Selection of a crystal by Young's modulus from crystals that contain indium

This search runs through 13 crystals that contain indium one at a time, calculating the Young's modulus with MACE-MPA-0 in MACE, until one gives 141.51 GPa within 4.00 GPa. From earlier calculations, the formation energy is known for each candidate. The values are:

```
candidate,structure,formation energy (eV/atom)
AlIn5Ni3,P3m1,-0.153
AlIn5Ag6O12,P-31m,-1.317
Ga2In3As2P3,R3m,-0.261
MgAlIn3CdO8,R3m,-2.028
InAu2Sn2Sb,P-4m2,-0.127
AlGa2In3Sb6,Cm,-0.133
InSnPS6,R3,-0.164
Al3InO6,R3,-2.753
AlGa2In2Sb3As2,Cm,-0.196
LaGaInPd,Cmmm,-0.720
GaIn4As5,R3m,-0.251
Al3Ga2InSb6,Pm,-0.153
AlInSbN,R3m,-0.067
```

The search is guided by earlier results for crystals that contain indium, in which a higher formation energy mostly came with a lower Young's modulus.

For LaGaInPd, the first candidate, the Young's modulus is 75.88 GPa. Since the value is below the target, the search moves to a lower formation energy. AlIn5Ag6O12, at -1.317 eV/atom, yields 98.09 GPa. By a linear estimate, the target corresponds to a formation energy of about -2.484 eV/atom. Among the remaining crystals, Al3InO6 at -2.753 eV/atom is closest. It gives 277.25 GPa. The value is too high. The candidate MgAlIn3CdO8 has a higher formation energy, -2.028 eV/atom, and its result is 143.50 GPa. The crystal meets the criterion, so no further candidate is needed. Total: four runs.